The question is at which thickness of a film with (11-20) faces the electron affinity of LiAlO2 (R-3m) reaches 2.531 eV, within 0.020 eV. Calculations with PBEsol in VASP 6.6.1 answer it. The crystal structures had been relaxed with PBE before these calculations. The calculations cover only the settings 4.2, 5.7, 7.1 and 8.5 Å.

The first setting is 8.5 Å. It gives 2.395 eV. The opening run used the extreme setting at one end. Its result was too low. So the search moves inward to 7.1 Å. This gives 2.470 eV. This is closer, but still short of the target. The next run goes on to 5.7 Å. It gives 2.538 eV. The result is close enough to the target. The search took three runs.